# Target shear modulus across crystals that contain beryllium

One at a time, 9 crystals that contain beryllium are calculated with PBEsol in VASP until one reaches a shear modulus of 47.2 GPa, within 4.0 GPa.

Earlier calculations provide these volumes per atom for the candidates:

\begin{tabular}{lrr}
\hline
candidate & structure & volume per atom (Å³) \\
\hline
ZnBeS2 & P3m1 & 16.686 \\
ZnBeTeSe & R3m & 22.405 \\
BeCd3SeS3 & R3m & 22.854 \\
MgBeCdS3 & P3m1 & 20.323 \\
Be2B & antifluorite & 7.885 \\
Be4Te3O & P-43m & 17.336 \\
K4BeP2 & R-3m & 31.347 \\
Be5Pd & F-43m & 8.784 \\
MnBeSe2 & P-4m2 & 20.459 \\
\hline
\end{tabular}

For crystals that contain beryllium, earlier results show volume per atom and shear modulus mostly moving in opposite directions. A larger volume per atom therefore points to a lower shear modulus.

1. First calculated is Be2B: 114.0 GPa.
2. Too high, so the search moves to a larger volume per atom and takes Be4Te3O (17.336 Å³), which yields 46.2 GPa.

That matches the target of 47.2 GPa, so this is the crystal sought. The search ends after two runs.